## Looking for the right density among crystals that contain oxygen

Among 13 crystals that contain oxygen, the aim is one with a density of 6.900 g/cm³, give or take 0.200 g/cm³. The density is calculated with PBEsol in VASP for one candidate after another.

Already on hand for all candidates is the mean atomic mass, given below.

```
candidate            mean atomic mass (u)
Mg4MnO5 (I4/mmm)                       23
ZrHf2TiO8 (I-4)                        52
V2SbAsO8 (P1)                          36
Al2CO (P-6m2)                          20
CaTiCo2O6 (R32)                        30
Zr2HfSiO8 (Pmm2)                       43
Li6TaNb2O6 (P-31m)                     34
ZnSnO3 (R3c)                           46
La4CuPtO8 (Cmmm)                       67
Li16TaNbP8O (R3)                       24
SrMgO2 (P4/mmm)                        36
Mg3ScAl3In2O12 (Cm)                    30
NiBiO3 (R3c)                           63
```

Among crystals that contain oxygen, a higher mean atomic mass has mostly gone together with a higher density in earlier results, and that pattern guides the search. Starting with Mg3ScAl3In2O12, the calculation gives 4.431 g/cm³. Since the value is below the target, ZrHf2TiO8 follows, its mean atomic mass of 52 u being higher. It returns 8.039 g/cm³. A linear estimate aims at a mean atomic mass of about 45 u, and ZnSnO3, at 46 u, is the nearest candidate remaining. It gives 6.811 g/cm³. This crystal fits, and the search ends here.